Finding a given ionisation energy among films with (11-20) faces

Search among 9 films with (11-20) faces for an ionisation energy of 5.88 eV (tolerance 0.10 eV). Each candidate run separately, PBEsol in CP2K 2026.2. Geometry from a prior relaxation with r2SCAN.

From earlier calculations, band gap is already available for each candidate:

| candidate | crystal structure | film | band gap (eV) |
|---|---|---|---|
| Zn3SeS2(11-20) | P3m1 | 3.9 Å | 2.71 |
| PdAs2O6(11-20) | P-31m | 4.9 Å | 1.49 |
| Al4GaSb2As3(11-20) | R3m | 6.2 Å | 0.15 |
| SnPbTeSe(11-20) | R3m | 6.6 Å | 0.48 |
| MgZn4S5(11-20) | R3m | 7.8 Å | 2.60 |
| Ba2Li2CS(11-20) | P-6m2 | 6.2 Å | 0.28 |
| Al2GaAs2P(11-20) | P3m1 | 7.9 Å | 1.12 |
| LiNbO3(11-20) | R3c | 10.3 Å | 3.17 |
| LiBC(11-20) | P6_3/mmc | 4.1 Å | 0.28 |

Among films with (11-20) faces, those with a larger band gap have mostly had a higher ionisation energy in earlier results, so the search uses band gap as a guide.

Run 1, LiBC(11-20): ionisation energy 4.05 eV.

Below target, so larger band gap next: PdAs2O6(11-20), band gap 1.49 eV, gives 7.30 eV.

From the last two results, linearly, target at band gap ≈ 0.96 eV. Al2GaAs2P(11-20) comes closest with 1.12 eV and gives 5.25 eV.

Search closed without a match. From the results so far and the rule guiding the search, the wanted crystal should have a band gap between 1.12 eV and 1.49 eV. None of the untried candidates falls in that range. Closest result: Al2GaAs2P(11-20), at 5.25 eV. Stopped after three runs.